**The surface energy of films that contain tin and a search for a target value**

Which of 8 films that contain tin has a surface energy of 0.696 J/m², within 0.040 J/m²? Calculations in UPET with PET-OMat-S answer this, one candidate after another.

Earlier calculations give the mean nearest-neighbour distance of each candidate. The table lists them.

```
candidate,crystal structure,film,mean nearest-neighbour distance (Å)
Sn2SeS3(110),Imm2,5.2 Å,2.5206
TaSi2SnC2(11-20),P3m1,6.2 Å,2.0047
Mg2SnS3(10-10),P-3m1,16.4 Å,2.5495
ZnSnP2(110),I-42d,6.0 Å,2.4080
Si2GeSnC2(11-20),P3m1,7.1 Å,1.9844
Mg2SnO4(010),Pbam,4.9 Å,1.9309
CuAuSnBi(11-20),P3m1,6.7 Å,2.6876
Sn3N4(0001),P6_3/m,8.6 Å,2.0295
```

Within films that contain tin, crystals with a larger mean nearest-neighbour distance mostly show a lower surface energy. This comes from earlier results. It guides which candidate we try.

1. The search begins with Sn2SeS3(110), which gives 0.249 J/m².
2. The result is too low. The search moves to a smaller mean nearest-neighbour distance. The next candidate is ZnSnP2(110), at 2.4080 Å. It yields 0.712 J/m².

The search is complete. ZnSnP2(110) reaches 0.712 J/m², within the tolerance.